Search across 13 crystals that contain indium. Target minimum direct gap: 0.718 eV ± 0.060 eV. Each candidate is run with LDA in SIESTA.

For each candidate, mean nearest-neighbour distance is already known from earlier calculations:

| candidate | structure | mean nearest-neighbour distance (Å) |
|---|---|---|
| AlIn5As2P4 | Cm | 2.4720 |
| GaIn3Se2S2 | P3m1 | 2.5380 |
| Zn3GaInO6 | R3m | 1.9549 |
| Ga4In4Se5S3 | P3m1 | 2.5074 |
| AlInS3 | R-3c | 2.4004 |
| NaIn2CuTe2Se2 | C2 | 2.5473 |
| InAlN2 | I-42d | 1.9505 |
| Al2GaInS6 | P-3m1 | 2.3887 |
| Sc2GaInO6 | P-6m2 | 2.0169 |
| In2CdTe4 | I-4 | 2.7965 |
| In2Ge2O5 | P-3m1 | 2.2219 |
| Ga2In2AsP3 | R3m | 2.4387 |
| AlInAsP | Pmm2 | 2.4389 |

The choice follows a trend seen before in crystals that contain indium. A larger mean nearest-neighbour distance there mostly means a smaller minimum direct gap.

First candidate: Ga4In4Se5S3. Minimum direct gap: 0.515 eV. Result too low. Next candidate AlInAsP, mean nearest-neighbour distance 2.4389 Å, smaller than before. Result 1.144 eV. A straight line through the last two results puts the target at a mean nearest-neighbour distance of about 2.4853 Å. Closest remaining: AlIn5As2P4 (2.4720 Å), giving 0.752 eV. This crystal meets the target within tolerance. The search stops here.